The biaxial strain in the (001) plane is sought at which the in-plane stress of HfNiGe (half-Heusler) comes to 2.967 GPa, to within 0.600 GPa. Runs use PBEsol with VASP. The answer is limited to the computed settings, which are -2, -1, +1 and +2 %.

A first calculation at -1 % yields -3.126 GPa. The value so far is too low. Since more stretching needs more tensile stress, the next run uses +2 %, which gives 5.595 GPa.

A straight line through the last two runs reaches the target at about +1.1 %. The nearest available setting, +1 %, gives 2.907 GPa. This value is close enough to 2.967 GPa, so no further runs are needed. Total: three runs.